For ScTlS2 (P6_3/mmc), which biaxial strain in the (10-10) plane brings the electronic permittivity to 9.49, within 0.01? We calculate it with PBEsol, using the unnamed code. The settings we can actually compute are -1, 0, +1 and +2 %, and no others.

At 0 % the result is 9.39. This is below the target, and one run is not enough to know which way to move. At -1 % the result is 9.49. The result matches 9.49 within the tolerance, which ends the search after two runs.